Adjusting pressure to reach a target band gap for SrHfAl2O6 (R32)

Using SIESTA with PBE, we determined which pressure brings the band gap of SrHfAl2O6 (R32) to 3.654 eV, allowing a deviation of 0.005 eV. Runs are available at 0, 1.5, 3 and 4.5 GPa and at no other settings.

The initial setting of 1.5 GPa results in 3.686 eV.

The value exceeds the target. To establish the direction of change, we ran a second calculation at 3 GPa, which yields 3.718 eV.

A linear estimate based on the last two points places the target near 0.0 GPa. We therefore ran at 0 GPa, the closest setting available, and obtained 3.654 eV.

This meets the target of 3.654 eV: at 0 GPa, the value is 3.654 eV. In total, three runs were required.